**Finding the biaxial strain in its plane that gives InS (single layer) a prescribed ionisation energy**

At what biaxial strain in its plane does the ionisation energy of InS (single layer) come to 6.35 eV? A result within 0.01 eV is accepted, and each run is made with revTPSS in VASP. Calculations can be carried out at the following settings only: 0, +0.8, +1.6 and +2.4 %.

First, the calculation is carried out at +0.8 %. The result is 6.46 eV. The value exceeds the target, but one run does not show which way to go. A further run at +1.6 % is made, and 6.40 eV is obtained. A straight line through the last two runs reaches the target at about +2.27 %. The nearest available setting is +2.4 %, which gives 6.35 eV. This value is accepted, as it lies within the tolerance of the target.